## Finding the crystal among crystals that contain gallium with the wanted shear modulus

Among 12 crystals that contain gallium, we are looking for a shear modulus of 80 GPa, within 2 GPa, calculating one candidate after another with PET-OMAD-S in UPET.

Earlier calculations already give the formation energy of each candidate, listed below.

```
candidate            formation energy (eV/atom)
GaInSe2 (R-3m)                          -0.4057
Ga2In4Sb5P (P3m1)                       -0.0819
BaGa2 (P4/nmm)                          -0.4554
ZrHf3Ga2 (Fmm2)                         -0.4604
Sc4AlGa2InN8 (P2/m)                     -1.1440
GaSb (wurtzite)                         -0.1215
GaAlAs2 (P-4m2)                         -0.3689
GaAs (Pa-3)                             -0.1927
Al2Ga3As2P3 (Cm)                        -0.4138
AlGa2As2P (I-4m2)                       -0.3734
Ga3In2Sb5 (R3m)                         -0.0862
Al3Ga2InSb6 (P1)                        -0.1040
```

Among crystals that contain gallium, a higher formation energy has mostly gone with a lower shear modulus in earlier results, so that is our guide here.

1. First up is GaSb, with a shear modulus of 26 GPa.
2. Too low. Going to a lower formation energy, we tried ZrHf3Ga2 (-0.4604 eV/atom) and got 56 GPa.
3. Since we fell short, the next candidate is Sc4AlGa2InN8, whose formation energy is lower at -1.1440 eV/atom. It comes out at 130 GPa.

After three runs, we have not found the crystal we were looking for. The results and the search rule point to a formation energy between -1.1440 eV/atom and -0.4604 eV/atom, aiming at 80 GPa, yet no candidate left to try has a value there. Of everything computed, ZrHf3Ga2 came closest with 56 GPa.